The question is at which share of Ga replaced by In the formation energy of AlGa4AsP4 (Cm) reaches -0.371 eV/atom, within 0.008 eV/atom. Calculations with PBEsol in Quantum ESPRESSO answer it. Only the settings 0, 25, 50, 75 and 100 % are available for runs.

Starting at 0 % gives a value of -0.416 eV/atom. The opening run used the extreme setting at one end. Its value lay below the target. The remaining candidates all lie on one side of it. Of these, 50 % comes next. It yields -0.325 eV/atom. A straight line through the last two runs reaches the target at about 25 %. The nearest available setting is 25 %. It gives -0.370 eV/atom. The tolerance is met. The search is complete after three runs.